The aim is to determine the thickness of a film with (100) faces for which ZnHgSe2 (Pna2_1) attains an electron affinity of 5.42 eV, within a tolerance of 0.03 eV. The calculations are carried out in VASP with HLE16. Relaxation of the crystal structures had been carried out beforehand with HSE06. Calculations are available only at the following settings: 3.6, 7.2, 10.7 and 14.3 Å.

Starting at 14.3 Å, the value obtained is 5.53 eV.

At the extreme setting used first, the value was too high. This leaves only the settings on one side to be tried. The run at 10.7 Å gives 5.41 eV.

The result is within the tolerance, so no further run is needed. In total, two runs were made.